**Selecting from crystals that contain sulfur a crystal with a chosen shear modulus**

Which of 11 crystals that contain sulfur reaches a shear modulus of 8.7 GPa, within 1.0 GPa, is settled by calculation. With SevenNet-0 in SevenNet, the candidates are treated one at a time.

The following table gives, for each candidate, the formation energy obtained in earlier calculations.

| candidate | structure | formation energy (eV/atom) |
|---|---|---|
| AlGa3Te2Se2S2 | P1 | -0.639 |
| Sr2TiNbS6 | P4/mmm | -1.385 |
| Cd10Hg2Te10SeS | P1 | -0.450 |
| Ag2Au2SeS | Amm2 | 0.018 |
| Zn5Cd3Se3S5 | Cm | -0.699 |
| Pb2SeS | P-3m1 | -0.557 |
| K2TaNbS6 | P4/mmm | -0.942 |
| MgCdSeS | P3m1 | -0.984 |
| NbSO | Cmmm | -1.683 |
| MgZn2CdS4 | Cm | -0.900 |
| Zn3Se2S | I-4m2 | -0.745 |

Within crystals that contain sulfur, earlier results show a higher formation energy mostly paired with a lower shear modulus, and this is what guides the choice here.

Starting with K2TaNbS6, we find a shear modulus of 33.8 GPa. The result lies above the target. We therefore turn to a crystal with a higher formation energy, namely Ag2Au2SeS (0.018 eV/atom), and obtain 9.2 GPa. Since the result is within the tolerance, the search has found its crystal.